# Finding the biaxial strain in the (001) plane at which BaZrAl2O6 (P2_1/c) reaches a target mean nearest-neighbour distance

The question here is at which biaxial strain in the (001) plane the mean nearest-neighbour distance of BaZrAl2O6 (P2_1/c) reaches 1.8911 Å, within 0.0008 Å. Calculations with MACE-MPA-0 in MACE are used to answer it. Within this work, runs are possible at -2.4, -1.2, 0, +1.2 and +2.4 % and at no other settings.

The first run, at -1.2 %, gives 1.8859 Å. It is known that stretching a crystal usually moves its atoms apart. With the present value too low, the next run therefore uses 0 %, which yields 1.8897 Å.

The last step went the right way but not far enough, so the next run is at +1.2 %, further on. It gives 1.8937 Å. The search ends without a match. Between 0 % and +1.2 %, which are neighbours among the available settings, the result passes the target of 1.8911 Å, yet both values stay outside the tolerance. Of the two, 0 % comes closest, at 1.8897 Å, and linear interpolation places the target near +0.4 %.